PET-OMat-S calculations in UPET 0.3.1 are used to find the share of Si replaced by C at which the lattice parameter c of Si2Ge3 (Cm) equals 5.074 Å to within 0.030 Å. Runs are available at 0, 25, 50, 75 and 100 % and at no other settings.

A first calculation at 25 % returns 5.408 Å.
The result is higher than wanted. Which way to move is not yet known from one run, so the next calculation is at 0 %. It gives 5.623 Å.
Fitting a straight line through the last two runs, we expect the target near 64 %. The closest setting available is 75 %, and there the result is 5.093 Å.
That is within the tolerance, and the search stops here, after three runs in total.